We want to find the pressure at which SrO (rock salt) has a mean nearest-neighbour distance of 2.4900 Å, give or take 0.0040 Å. To do so, we run calculations with PET-OMAD-S in UPET 0.3.1. Only the following settings can be computed: 0, 3, 6, 9 and 12 GPa.

Starting at 0 GPa, the calculation returns 2.5622 Å. It is known that pressure usually brings the atoms closer together. Because the result obtained so far is too high, the next run uses 3 GPa, and it yields 2.5346 Å. A straight line through the last two runs reaches the target at about 7.8 GPa. The nearest available setting is 9 GPa, which gives 2.4923 Å. This result is within the tolerance, which brings the search to an end.